At what share of N replaced by C is the lattice parameter b of YScAl4N6 (Cm) equal to 10.3146 Å, within 0.0200 Å? SevenNet-0 calculations in SevenNet 0.13.0 give the answer. The available settings are 0, 5.56, 8.33 and 16.67 %, and no others can be run.

The first run, at 5.56 %, gives 10.1108 Å. This falls short of the target. To find the direction, a second run is made at 8.33 %. The result is 10.1546 Å. A linear estimate from the last two runs puts the target near 18.4 %. The closest setting, 16.67 %, gives 10.3108 Å. This is within the tolerance of the target, so the search ends.

The table below lists all runs in the order they were made.

```
share replaced (%)    b (Å)
5.56                10.1108
8.33                10.1546
16.67               10.3108
```